Target: a lattice parameter a of 8.41 Å ± 0.02 Å for CdCu4HgSn2Te8 (Amm2), by adjusting the pressure. Calculations: SOGGA, VASP 6.6.1. Only the settings 0, 2, 4 and 8 GPa are available for runs.

The first run, at 4 GPa, gives 8.55 Å.

The current result is too high, and pressure usually shortens the lattice parameters. The search therefore moves to 8 GPa and obtains 8.42 Å. This is within the tolerance, so the search ends.